Which of 9 crystals that contain tantalum has a mean nearest-neighbour distance of 2.081 Å, within 0.030 Å? The mean nearest-neighbour distance is calculated with r2SCAN in VASP 6.6.1, one candidate at a time.

The mean atomic mass of each candidate is already known:

| candidate | structure | mean atomic mass (u) |
|---|---|---|
| TaPbO3 | cubic perovskite | 87 |
| TaNb3Ni8 | P3m1 | 77 |
| TaH2 | fluorite | 61 |
| TaPt | P4/mmm | 188 |
| Ta3Cu | Cu3Au type | 152 |
| TaVO5 | Pmm2 | 45 |
| Ta3Nb4W2Mo | Amm2 | 138 |
| Ti3Ta3Al2C4 | P3m1 | 66 |
| SrLi2Ta2O7 | I4/mmm | 48 |

The choice is guided by earlier results for crystals that contain tantalum: where the mean atomic mass is higher, the mean nearest-neighbour distance is mostly larger as well.

For TaVO5, the first candidate, the result is 1.799 Å. To bring the value up, TaNb3Ni8 follows, whose mean atomic mass of 77 u is higher. Result: 2.484 Å. Joining the last two results by a straight line points to a mean atomic mass of about 58 u. Among the rest, TaH2, at 61 u, is closest. Its result is 1.955 Å. A straight line through the last two results puts the target at a mean atomic mass of about 65 u. Of those left, Ti3Ta3Al2C4 comes nearest (66 u) and gives 2.259 Å. No match found. The expected mean atomic mass runs from 61 u to 66 u, based on the results so far and the search rule. No untried candidate lies in this interval. The nearest result was that of TaH2, at 1.955 Å.